Matching a band gap specification within crystals of space group Cmcm

To find which of 13 crystals of space group Cmcm reaches a band gap of 2.60 eV (within 0.10 eV), candidates were run one by one with HSE06 in VASP. All geometries come from an earlier relaxation with PBEsol.

Listed below is the mean atomic mass of each candidate, known in advance.

| candidate | mean atomic mass (u) |
|---|---|
| In | 115 |
| Ag2S | 83 |
| InPbI3 | 141 |
| InSb | 118 |
| Pt | 195 |
| K2AuP | 77 |
| CsCuO2 | 57 |
| CuH2ClO | 23 |
| RbBF4 | 29 |
| K2PbO3 | 56 |
| AgH2ClO | 32 |
| Nb3GeN | 73 |
| CsAgO | 86 |

For crystals of space group Cmcm, earlier results link a higher mean atomic mass to a smaller band gap in most cases. The choice of candidates follows that trend.

1. A first calculation for AgH2ClO returns 3.29 eV.
2. The value is above target. A higher mean atomic mass should help, so K2PbO3 (mean atomic mass 56 u) was run next and gives 2.62 eV.

That matches the target of 2.60 eV, and the search ends after two runs.